Which of 14 crystals that contain hydrogen has a band gap of 3.959 eV, within 0.200 eV? We calculate the band gap one candidate at a time with r2SCAN+D3(BJ) in VASP. For the structures, we relied on a prior relaxation with PBE+D3(BJ). We already have the mean atomic mass for all candidates, as listed below.

<table>
<tr><th>candidate</th><th>structure</th><th>mean atomic mass (u)</th></tr>
<tr><td>LiBH8O7</td><td>P-1</td><td>8.1</td></tr>
<tr><td>RbBH8O7</td><td>P-1</td><td>12.7</td></tr>
<tr><td>MgZnH4O4</td><td>P2/m</td><td>15.8</td></tr>
<tr><td>K5PH2</td><td>P4/mmm</td><td>28.6</td></tr>
<tr><td>Li5PH2</td><td>P4/mmm</td><td>8.5</td></tr>
<tr><td>NaBH8O7</td><td>P-1</td><td>9.1</td></tr>
<tr><td>MgCdH4O4</td><td>C2/m</td><td>20.5</td></tr>
<tr><td>Rb5PH2</td><td>P4/mmm</td><td>57.5</td></tr>
<tr><td>AlHO2</td><td>Pmmn</td><td>15.0</td></tr>
<tr><td>CuH4C5SN3</td><td>P2_1</td><td>14.4</td></tr>
<tr><td>KBH8O7</td><td>P-1</td><td>10.0</td></tr>
<tr><td>MgZnH4O4</td><td>C2/m</td><td>15.8</td></tr>
<tr><td>AlHO2</td><td>Pnma</td><td>15.0</td></tr>
<tr><td>Ga3P3H2</td><td>R3m</td><td>38.0</td></tr>
</table>

In earlier results for crystals that contain hydrogen, the ones whose mean atomic mass is higher mostly have a band gap that is smaller, so the mean atomic mass is a useful guide here.

The search begins with K5PH2. Its band gap is 0.723 eV.

That is too low, so a crystal with a lower mean atomic mass is next: Li5PH2, whose mean atomic mass is 8.5 u. It gives 0.922 eV.

Too low a value calls for a lower mean atomic mass. The candidate LiBH8O7, with 8.1 u, is calculated next and gives 4.630 eV.

We are closing this search with no hit. Judging by the results so far and the rule we searched by, the mean atomic mass of the wanted crystal should lie between 8.1 u and 8.5 u. None of the untried candidates has a mean atomic mass in that interval. The closest was LiBH8O7, with 4.630 eV.